There are 13 crystals of space group I-4 to choose from. We want a band gap of 1.6 eV, with a tolerance of 0.1 eV. VASP 6.6.1 computes one candidate at a time with AM05. The structures used here come from a relaxation with PBEsol. The following table shows the mean atomic mass for each candidate. These values are known in advance.

```
candidate   mean atomic mass (u)
CaMgTe2Se8                  79.3
ZnAu2SnSe4                 111.7
In2HgTe4                   134.4
Si4PbC5                     38.0
CaMgW2Se8                   88.7
Si5GeN8                     23.2
NaInRe2O8                   53.2
Si4SnC5                     29.1
In5As4P                     90.5
ZrSi4C5                     26.4
Ga2HgTe4                   121.5
CaMgMo2Se8                  74.0
NaCuRe2O8                   48.9
```

We limit the rule to crystals of space group I-4. For these, earlier results show that a higher mean atomic mass mostly means a smaller band gap. The next candidate is chosen accordingly.

The first candidate is CaMgTe2Se8. Its band gap comes out as 0.0 eV. The value falls short of the target. We pick a lower mean atomic mass. ZrSi4C5 has 26.4 u and yields 1.8 eV. A straight line through the last two results puts the target at a mean atomic mass of about 32.3 u. Among those left, Si4SnC5 comes nearest, at 29.1 u. It gives 1.5 eV. That is the crystal we wanted. The search took three runs.